Which biaxial strain in the (11-20) plane gives AlInP2 (P3m1) a mean nearest-neighbour distance of 2.4386 Å? A deviation of up to 0.0020 Å is accepted. The mean nearest-neighbour distance is calculated with PET-MAD-S 1.6 in UPET. Runs are possible only at -2, -1, 0, +1 and +2 %.

The first setting tried is -1 %. It yields 2.4011 Å.

The value so far is too low. Since stretching a crystal usually moves its atoms apart, the next setting is +1 %. It gives 2.4260 Å.

By a linear estimate, the target lies at about +2.0 %. The closest available setting is +2 %, and it gives 2.4375 Å.

Close enough to the target of 2.4386 Å. The search ends after three runs.

Here are all the runs, in the order they were done.

| strain (%) | mean nearest-neighbour distance (Å) |
|---|---|
| -1 | 2.4011 |
| 1 | 2.4260 |
| 2 | 2.4375 |